Which of these 9 crystals that contain calcium has a band gap of 7.6 eV, within 0.2 eV? To find out, I calculate the band gap for one candidate at a time with PBEsol in GPAW. The relaxation of the structures was done separately, with LDA, before these calculations. We already know the mean atomic mass of all the candidates. They are listed here:

| candidate | structure | mean atomic mass (u) |
|---|---|---|
| CaPt3PbO8 | R3m | 73.9 |
| CaMoO4 | I4_1/a | 33.3 |
| Ca5ZnO6 | P-3m1 | 30.1 |
| CaWO4 | I4_1/a | 48.0 |
| CaClF | half-Heusler | 31.5 |
| CaCdSi2O6 | C2/c | 30.5 |
| CaF2 | fluorite | 26.0 |
| Ba2SrCaTi4O12 | I4/mmm | 39.3 |
| SrCaZrTiO6 | I-4 | 36.3 |

For crystals that contain calcium, earlier results suggest that the mean atomic mass and the band gap mostly move in opposite directions: a higher mean atomic mass tends to mean a smaller band gap. I chose the candidates with this in mind. The first candidate was Ba2SrCaTi4O12, with a band gap of 1.9 eV. The value is too low, so the next choice was CaF2, whose mean atomic mass is lower at 26.0 u. It came out at 7.5 eV. Since that is close enough to 7.6 eV, this crystal is the one the search was meant to find, and the search ends after two runs.